### A search among crystals that contain scandium for a given Young's modulus

The task is to identify, among 11 crystals that contain scandium, one with a Young's modulus of 386 GPa within 10 GPa. Calculations with PET-OMAD-S in UPET are carried out for one candidate at a time. For each candidate, the formation energy has been determined in earlier calculations. These values are as follows.

```
candidate   structure  formation energy (eV/atom)
YSc2N3         P2_1/m                     -1.9811
Li2ScTaTe4       P2/m                     -0.8082
ScCdGe         P6_3mc                     -0.3834
Y2Sc3InN6          Cm                     -1.5951
Sc4Al2InN7         Cm                     -1.4851
ScN         rock salt                     -2.1059
Sc4AlN5          Immm                     -1.8917
Sc4Se3N         Pm-3m                     -1.4742
YSc2AlN4         Cmme                     -1.6630
YSc3GaInN6         Cm                     -1.2995
YScIn2N4           Pm                     -0.8879
```

Within crystals that contain scandium, earlier results suggest that the Young's modulus is mostly lower where the formation energy is higher. The candidates are chosen with this in mind. The search started from ScCdGe, for which the calculated Young's modulus is 62 GPa. The result lies below the target. Accordingly, Sc4AlN5 was selected, whose formation energy of -1.8917 eV/atom is lower. Its calculation yielded 381 GPa. This crystal is therefore the one sought, and the search is concluded after two runs.